Target volume per atom of InAu (P4/mmm) and the corresponding strain along [001] under uniaxial stress

At what strain along [001] under uniaxial stress does InAu (P4/mmm) have a volume per atom of 21.386 Å³, within 0.010 Å³? This is determined by calculation, using PBE in VASP. Only the settings 0, +1, +2 and +3 % are available for calculation.

We began at +3 %, which gives 21.535 Å³.

It is known that stretching a crystal usually gives it more volume. As the present value is too high, the next run uses +2 %, which returns 21.476 Å³.

The last step went the right way but not far enough, so the next run was at 0 %. It gives 21.307 Å³.

Drawing a straight line through the two most recent results puts the target near +0.9 %. At +1 %, the closest available setting, the result is 21.389 Å³.

That is close enough to the target, and the search stops at this point.